### A search for minimum direct gap among crystals of space group P-6m2

Which of 14 crystals of space group P-6m2 has a minimum direct gap of 3.97 eV, within 0.20 eV? The minimum direct gap is calculated with HSE06@PBE in GPAW, one candidate at a time. Structure relaxation was done separately, with r2SCAN, ahead of the calculations reported here.

The mean atomic mass of each candidate is already known and is listed below.

\begin{tabular}{lr}
\hline
candidate & mean atomic mass (u) \\
\hline
KMgCO3F & 20 \\
RbCdCO3F & 40 \\
Ca2PBr & 48 \\
CdAgHCO3 & 40 \\
CsPbHCO3 & 57 \\
InAlN2 & 42 \\
NaCdCO3F & 31 \\
KCdCO3F & 33 \\
SiCO4 & 17 \\
La2AlBiO6 & 61 \\
RbCdHCO3 & 37 \\
RbSrCO3F & 36 \\
CsCdCO3F & 46 \\
RbZnCO3F & 33 \\
\hline
\end{tabular}

The choice is guided by a trend seen earlier for crystals of space group P-6m2: those with a higher mean atomic mass tend to have a smaller minimum direct gap.

Candidate one is RbCdCO3F, and it gives 3.51 eV. Since the value falls short, we turn to RbCdHCO3, with a lower mean atomic mass of 37 u. The result is 2.66 eV. The value for RbCdHCO3 drifted away from the target despite its mean atomic mass. So mean atomic mass is not all that matters, and the search carries on. Since the value falls short, we turn to KCdCO3F, with a lower mean atomic mass of 33 u. The result is 3.76 eV. Too low, so the next pick has a lower mean atomic mass. That is NaCdCO3F, at 31 u, and it comes out at 4.02 eV. That matches 3.97 eV closely enough, so this crystal is the one.